The task is to find the pressure that gives TiO2 (I4_1/amd) a mean nearest-neighbour distance of 1.916 Å, to within 0.002 Å. The runs use PBE in VASP. Calculations are available only at the following settings: 0, 4, 8 and 12 GPa.

The first run, at 4 GPa, gives 1.936 Å.
The value so far is too high. Since pressure usually brings the atoms closer together, the next run moves to 8 GPa, which gives 1.926 Å.
From the last two runs, a linear estimate gives about 12.0 GPa. The closest available setting, 12 GPa, yields 1.917 Å.
The search is complete, since the result now meets the target of 1.916 Å within the tolerance. It used three runs.